Adjusting the strain along [001] under uniaxial stress to set the band gap of GeSn5N8 (F-43m)

The task here is to find the strain along [001] under uniaxial stress at which the band gap of GeSn5N8 (F-43m) comes to 0.71 eV, within 0.01 eV. We answer it by calculation with r2SCAN in VASP. For this question the available settings are -3, -1.5, 0, +1.5 and +3 %, and the answer must be drawn from among them.

We begin at +3 % and obtain 0.61 eV. A value that is too low at the very edge of the range leaves only one side to search. Of the settings on that side, 0 % comes next. It gives 0.81 eV. A linear estimate from the last two runs places the target near +1.5 %. We take the nearest available setting, +1.5 %, and obtain 0.71 eV. This lies within the tolerance of the target, so the search ends after three runs.